This search varies the biaxial strain in the (001) plane for InCuSe2 (I-42d) until its mean nearest-neighbour distance comes within 0.001 Å of 2.457 Å. Each run uses PBEsol in VASP 6.6.1. Runs are possible only at 0, +1, +2 and +3 %.

The first try uses 0 % and yields 2.452 Å. The value so far is too low. Since stretching a crystal usually moves its atoms apart, the next run uses +1 %. It gives 2.457 Å. This lies within the tolerance, so the search ends after two runs.